Which share of O replaced by Se brings the volume per atom of SrO (rock salt) to 21.0 Å³, within 0.7 Å³? Calculations with PBEsol in VASP 6.6.1 can answer this. Runs are possible at 0, 25, 50, 75 and 100 % and at no other settings.

At 50 %, the calculation gives 24.3 Å³.

The value is above the target. Since one point does not indicate the direction, I tried 75 % next, which gave 27.3 Å³.

A straight line through the last two runs reaches the target at about 22 %. The nearest available setting is 25 %, which gave 20.9 Å³.

That is close enough to the target of 21.0 Å³, and the search concludes after three runs.

The full set of runs, in the order in which they were carried out, is given below.

| share replaced (%) | volume per atom (Å³) |
|---|---|
| 50 | 24.3 |
| 75 | 27.3 |
| 25 | 20.9 |